To find which of 8 crystals of space group P3m1 reaches a minimum optical phonon frequency of 61.3 cm⁻¹ to within 2.0 cm⁻¹, candidates were calculated in turn using r2SCAN as implemented in GPAW. Earlier calculations give the volume per atom for each candidate, as shown below.

```
candidate	volume per atom (Å³)
Si5Sn	22.38
Ga2BAs3	19.84
CdHg2Te3	35.36
Si3Ge2Sn	23.28
MgSiSb2	30.65
MgSiAs2	24.06
MgSiP2	21.38
Cd2HgTe2S	31.80
```

For crystals of space group P3m1, earlier calculations indicate that the minimum optical phonon frequency is mostly lower where the volume per atom is larger. The search made use of this.

A calculation for Cd2HgTe2S, the first candidate, yields 20.8 cm⁻¹. Since the value falls short of the target, the next candidate is Si5Sn, whose volume per atom is smaller at 22.38 Å³. Its result is 71.9 cm⁻¹. From the last two results, a linear estimate points to a volume per atom of about 24.33 Å³. Among the crystals not yet calculated, MgSiAs2 lies nearest, at 24.06 Å³, and gives 56.4 cm⁻¹. A straight line through the last two results puts the target at a volume per atom of about 23.53 Å³. Of the remaining candidates, Si3Ge2Sn comes closest with 23.28 Å³, and it gives 60.8 cm⁻¹. Its result meets the target of 61.3 cm⁻¹ within the tolerance, which identifies it as the crystal sought.